Search over biaxial strain in the (001) plane for a specified basal-plane lattice thermal conductivity at 300 K of C (diamond)

We require the biaxial strain in the (001) plane that brings the basal-plane lattice thermal conductivity at 300 K of C (diamond) to 2201 W/(m K) (tolerance 30 W/(m K)). Runs were made with VASP 6.6.1 at the PBEsol level. The settings that can be calculated are -1.6, -0.8, +0.8 and +1.6 %. Values in between cannot be run.

Starting at -0.8 %, the value obtained is 2512 W/(m K).

That is too high. To establish the direction, a second run at +1.6 % was made, giving 2057 W/(m K).

The last two runs, joined by a straight line, point to about +0.84 %. The run at +0.8 %, the nearest available, gives 2206 W/(m K).

The result is within tolerance of the target of 2201 W/(m K), and the search closes here.